This search seeks the biaxial strain in the (111) plane at which the mean nearest-neighbour distance of Cr3Ge (Cu3Au type) equals 2.53 Å within 0.01 Å, computed with MACE-MPA-0 in MACE 0.3.16. The accessible settings are restricted to -2.25, -1.5, -0.75 and 0 %.

At -1.5 %, the result is 2.55 Å. The value is too high. Since stretching a crystal usually moves its atoms apart, the next setting is -2.25 %, which gives 2.53 Å. This satisfies the tolerance, and the search is complete after two runs.